I have 13 crystals that contain indium to choose from, and I want one with a formation energy of −0.92 eV/atom within 0.09 eV/atom. I compute the formation energy for one candidate at a time, with LDA in VASP 6.6.1. Before choosing, I collected the mean nearest-neighbour distance of each candidate from earlier calculations, as shown in the following table.

| candidate | mean nearest-neighbour distance (Å) |
|---|---|
| AlInS3 (P6_3/mmc) | 2.3995 |
| YSc2AlGaIn3N8 (Cm) | 2.1980 |
| Sc3InN4 (Pmmm) | 2.2199 |
| In5SbAs2P2 (I-4m2) | 2.5929 |
| Sc2Ga2InN5 (R-3m) | 2.1679 |
| AlIn3O6 (R3) | 1.9793 |
| GaIn2As3 (P3m1) | 2.5197 |
| In6Sb2As3P (Pmm2) | 2.6466 |
| InAg2Sb (Pmm2) | 2.8661 |
| Cs2InTlF6 (Fm-3m) | 2.3528 |
| ScInN2 (P4/mmm) | 2.2583 |
| GaInSe2 (I4/mcm) | 2.5927 |
| YAlIn2N4 (P2/m) | 2.1912 |

To choose the next candidate, I relied on earlier results for crystals that contain indium: in these, a larger mean nearest-neighbour distance mostly comes with a higher formation energy. Starting with Sc2Ga2InN5, I get −1.05 eV/atom for the formation energy. The value is too low. So the next pick is Sc3InN4, whose mean nearest-neighbour distance is larger, at 2.2199 Å. It gives −1.71 eV/atom. The result for Sc3InN4 moved away from the target, against the rule of thumb, so the mean nearest-neighbour distance is not all that counts. I continue the search. Since the result is too low, I moved to AlInS3, whose mean nearest-neighbour distance is larger at 2.3995 Å. The result is −0.87 eV/atom. This crystal meets the target of −0.92 eV/atom, and I stopped the search here.